For Sn4Se3S5 (single layer), the goal is a band gap of 1.87 eV within 0.01 eV, and HSE06@PBE calculations in GPAW 26.7.0 are used to find the biaxial strain in its plane that achieves it. The crystal structures used here had been relaxed beforehand with a different method, PBEsol. Because the runs could be performed only at 0, +1.2, +2.4 and +4.8 %, the search for the wanted value is restricted to these settings.

Starting at 0 %, the calculation returns 1.68 eV.

With the first run at a limit of the range and its value too low, the search could move in one direction only. It turned next to +1.2 %, and the result was 1.73 eV.

From the last two runs, a linear estimate puts the target at roughly +4.6 %. At +4.8 %, the closest setting available, the result is 1.87 eV.

This lies within the tolerance, so the search ends here.